Calculations with HSE06@PBE, carried out in GPAW 26.7.0, were used to determine the biaxial strain in the (001) plane at which the band gap of BeO (P4_2/mnm) equals 9.277 eV within 0.020 eV. Before the present calculations, each structure was relaxed with PBEsol. Results exist for the settings -2, -1, 0, +1 and +2 % only. Intermediate settings were not computed.

Starting at 0 %, the value obtained is 9.051 eV.

As the result falls short of the target and its dependence is not yet known, a further run is made at -1 %. It gives 9.166 eV.

On a straight line through the last two results, the target lies at approximately -2.0 %. At -2 %, the closest available setting, the value is 9.269 eV.

As the result falls within the tolerance, the search is complete.

The runs described above are listed in the table below in the order in which they were carried out.

```
strain (%)  band gap (eV)
0                   9.051
-1                  9.166
-2                  9.269
```